Which of the films that contain selenium has the wanted electron affinity

We seek, among 12 films that contain selenium, a crystal whose electron affinity is 4.6 eV, to within 0.1 eV. Candidates are calculated one after another with PBE in SIESTA. The calculations start from structures relaxed with another method, PBEsol.

Previous calculations supply the band gap for all candidates. They are listed below.

```
candidate          crystal structure                    film  band gap (eV)
Zn3Hg2SeS4(11-20)                R3m                   7.9 Å            1.9
GeSb2Te2Se2(0001)               R-3m                  13.0 Å            0.5
Pb2TeSe(010)                  Pmc2_1                   7.5 Å            1.1
MgHgTeSe(11-20)                  R3m                   4.4 Å            2.2
ZnHgSe2(11-20)                  P3m1                   6.2 Å            1.8
Cd5TeSe2S2(100)                I-4m2                   4.3 Å            1.9
InCuSe2(110)                   I-42d                   8.2 Å            0.8
Pb5Te4Se(11-20)                 R-3m                   4.5 Å            1.2
CdCu2GeSe4(100)                I-42m                   8.6 Å            0.7
Zn3W3Se4O8(001)                    –  7 Å, Se at the surface            0.3
Zn2SeS(100)                   Pmn2_1                   5.8 Å            3.0
Zr3Sn3Se2S10(110)                  –  8 Å, Se at the surface            0.7
```

Among films that contain selenium, a larger band gap has in earlier results mostly gone together with a smaller electron affinity. The search draws on this tendency.

The first candidate is MgHgTeSe(11-20). Its electron affinity comes out as 3.4 eV. The result falls short of the target. We therefore turn to InCuSe2(110), whose band gap of 0.8 eV is smaller. Its value is 4.2 eV. The next candidate, Zn3W3Se4O8(001), has a smaller band gap of 0.3 eV, since the last result was too low. It gives 4.5 eV. This meets the target of 4.6 eV within the tolerance. The crystal sought has been found after three runs.